# Screening crystals that contain vanadium by mean nearest-neighbour distance

Calculations with PBE in the unnamed code are used, one candidate at a time, to find which of 13 crystals that contain vanadium reaches a mean nearest-neighbour distance of 1.85 Å, allowing 0.04 Å. The following table lists the candidates with the mean atomic mass of each, taken as known.

<table>
<tr><th>candidate</th><th>mean atomic mass (u)</th></tr>
<tr><td>ScTa2V (Pmm2)</td><td>114.4</td></tr>
<tr><td>V2O5 (R-3m)</td><td>26.0</td></tr>
<tr><td>V3Mn3Ga2N2 (P-4m2)</td><td>48.5</td></tr>
<tr><td>Li2TaVO6 (R3)</td><td>34.2</td></tr>
<tr><td>Ti2V2WMo (C2/m)</td><td>79.6</td></tr>
<tr><td>VFe5Ge2Sn2 (Cm)</td><td>71.3</td></tr>
<tr><td>V3Hg8Pd (P4/mmm)</td><td>155.3</td></tr>
<tr><td>V3WSi8 (Immm)</td><td>46.8</td></tr>
<tr><td>V2MnCuO7 (C2)</td><td>30.2</td></tr>
<tr><td>NbV3C4 (Pm-3m)</td><td>36.7</td></tr>
<tr><td>HfV3Si4 (Pmm2)</td><td>55.5</td></tr>
<tr><td>LaPrV2O6 (P4/mmm)</td><td>47.8</td></tr>
<tr><td>Ba2VBiO6 (P4/mmm)</td><td>63.1</td></tr>
</table>

Earlier results for crystals that contain vanadium point to a tendency for the mean nearest-neighbour distance to be larger when the mean atomic mass is higher, and the search makes use of this. The first candidate is VFe5Ge2Sn2, with a calculated mean nearest-neighbour distance of 2.55 Å. That is too high, so a crystal with a lower mean atomic mass is chosen next: V2O5, whose mean atomic mass is 26.0 u. It gives 1.67 Å. Following a straight line through the last two results, the target should lie at a mean atomic mass of about 35.3 u. The nearest candidate still available is Li2TaVO6, with 34.2 u, and it gives 1.86 Å. The value is close enough to the target of 1.85 Å, so the search ends with this crystal.